Finding the share of S replaced by Te that gives Cd6SeS5 (Cm) a desired shear modulus

Calculations with Stillinger-Weber in LAMMPS are used to determine the share of S replaced by Te at which Cd6SeS5 (Cm) reaches a shear modulus of 22.98 GPa, allowing a deviation of 0.80 GPa. Calculations are available only at 0, 20, 60, 80 and 100 %, so the answer can be given only in terms of these settings.

The search begins at 20 %, where the calculation yields 34.24 GPa. The value lies above the target, but one run alone cannot show which way to go, and a second run at 0 % therefore follows. It gives 39.68 GPa. The last two runs, joined by a straight line, suggest that the target lies at about 61 %. The next run therefore uses 60 %, the nearest setting available, and gives 26.09 GPa. From a straight line through the last two results, the target should be reached at about 74 %, and the run at the nearest available setting, 80 %, yields 23.35 GPa. No further calculation is required, as this result already lies within the tolerance.

For reference, the table that follows lists every run discussed so far, arranged in the sequence in which it was performed.

```
share replaced (%),shear modulus (GPa)
20,34.24
0,39.68
60,26.09
80,23.35
```